This search covered 13 crystals that contain silicon and sought an effective hole mass of 1.00 mₑ, within 0.09 mₑ. Each candidate was calculated individually with SCAN using VASP. The minimum direct gap of each candidate, known from earlier calculations, is listed below.

| candidate | structure | minimum direct gap (eV) |
|---|---|---|
| BaNa2SiSe4 | I-42m | 2.670 |
| Si13Sn | R3 | 1.658 |
| SiO2 | rutile | 6.478 |
| KScSiO4 | P6_3 | 4.814 |
| Mg4TiSiO8 | F-43m | 5.167 |
| Si2GeSnO8 | Cmmm | 3.285 |
| TiSiO4 | Pmn2_1 | 2.001 |
| BaNa2SiS4 | I-42m | 3.352 |
| TiSiO4 | Cmmm | 1.447 |
| Si5Ge7 | Pm | 0.705 |
| Mg4SiGeO8 | F-43m | 4.726 |
| KAlSiO4 | P6_3 | 5.256 |
| KGaSiO4 | P6_3 | 4.690 |

Among crystals that contain silicon, a larger minimum direct gap had mostly gone with a larger effective hole mass in earlier results, and this was used to select the next candidate.

The search started with Mg4TiSiO8 and obtained 2.18 mₑ. As the result was too high, BaNa2SiSe4 followed, with a smaller minimum direct gap of 2.670 eV. It gave 1.03 mₑ. The result met the target of 1.00 mₑ within the tolerance, and this crystal was taken as the one sought.